The aim was to find the number of layers at which the effective hole mass of Ga2TeSe (P3m1) reached 1.324 mₑ, within 0.030 mₑ. This was done with PBE+D3(BJ) calculations in VASP. Runs could be performed only at 1, 2, 3 and 4 layers.

The search began at 3 layers, which gave 1.405 mₑ.

The value lay above the target, but one run did not indicate the direction of change. A second run at 2 layers gave 1.321 mₑ.

That value was close enough to 1.324 mₑ, and no further runs were made. In total the search took two runs.